Target: a volume per atom of 7.913 Å³ for LiF (rock salt), within 0.020 Å³. Parameter: biaxial strain in the (001) plane. Method: PBEsol in CP2K 2026.2. Settings other than -1.6, -0.8, 0, +0.8 and +1.6 % cannot be run.

A first calculation at 0 % yields 8.080 Å³. So far the value is too high. It is known that stretching a crystal usually gives it more volume. The next setting is therefore -0.8 %, which gives 7.997 Å³. A linear estimate from the last two points puts the target near -1.61 %. The run at -1.6 %, the closest available setting, gives 7.916 Å³. This is within the tolerance, and the search ends.